# Ti2SiC (R-3m) and biaxial strain in the (0001) plane: a step-by-step search for a wanted strain normal to the plane

This search asks which biaxial strain in the (0001) plane gives Ti2SiC (R-3m) a strain normal to the plane of −0.73 %, with a tolerance of 0.10 %. The answer comes from a series of calculations with PBEsol in GPAW. Only -1.6, -0.8, +0.8 and +1.6 % are available as settings for the runs, and any answer must be chosen from among them.

We begin with a first run at +1.6 %, which gives −1.07 %. Because the current value is too low, we need to push it the other way. Here a basic physical fact helps: a crystal that is stretched in a plane usually gets thinner across it. Following it, we choose +0.8 % and obtain −0.54 %. No setting hits the target −0.73 % within the tolerance. It lies between the results for +0.8 % and +1.6 %, two neighbouring settings, and +0.8 % is the nearer of them, with −0.54 %. A straight line between those two results would meet the target at about +1.09 %.